# Determination of the biaxial strain in the (100) plane at which Ti2TaPd3Ge3 (Amm2) attains a target volume per atom

It was to be determined at which biaxial strain in the (100) plane the volume per atom of Ti2TaPd3Ge3 (Amm2) comes to 15.84 Å³ within 0.02 Å³. Calculations were performed with SIESTA at the PBE level. Calculations can be performed only at the following settings: -1.5, 0, +1.5 and +3 %.

The search was started at 0 %. The result was 16.04 Å³.

So far the result is too high. It is known that stretching a crystal usually gives it more volume. Accordingly, -1.5 % is chosen as the next setting, and 15.83 Å³ is obtained.

The target of 15.84 Å³ is thus met within the tolerance, and the search is ended after two runs.